I wanted to find which of 12 films with (0001) faces has a surface energy of 0.711 J/m², within 0.060 J/m², calculating the surface energy for one candidate at a time with SevenNet-l3i5+D3(BJ) in SevenNet 0.13.0.

For each candidate, the mean nearest-neighbour distance from earlier calculations is as follows.

```
candidate      crystal structure    film  mean nearest-neighbour distance (Å)
Ge3N4(0001)               P6_3/m   6.2 Å                               1.7886
ScInO3(0001)                 R-3  14.5 Å                               2.0760
SiO2(0001)                P3_221  16.4 Å                               1.6082
Y2O3(0001)                  R-3c  10.0 Å                               2.1785
La2O3(0001)                P-3m1   6.2 Å                               2.4216
Al2O3(0001)                 R-3c  13.0 Å                               1.8162
Si3N4(0001)               P6_3/m   5.8 Å                               1.6583
In2O3(0001)                 R-3c   4.8 Å                               2.0470
SrCd2P2(0001)              P-3m1   7.3 Å                               2.6934
GaInO3(0001)                 R-3   4.7 Å                               2.0129
Ga2O3(0001)                 R-3c   4.5 Å                               1.8337
BeF2(0001)                P3_121   5.3 Å                               1.4785
```

I guide the choice by a trend seen in earlier results for films with (0001) faces: those with a larger mean nearest-neighbour distance mostly have a lower surface energy. I began with In2O3(0001), whose surface energy I calculated as 1.333 J/m². Since the value exceeds the target, I took La2O3(0001), whose mean nearest-neighbour distance is larger at 2.4216 Å. The result was 0.921 J/m². By a linear estimate from the last two results, the target corresponds to a mean nearest-neighbour distance near 2.6125 Å. The closest candidate left is SrCd2P2(0001), at 2.6934 Å. It gave 0.695 J/m². With this result inside the tolerance, I have found the crystal, after three runs.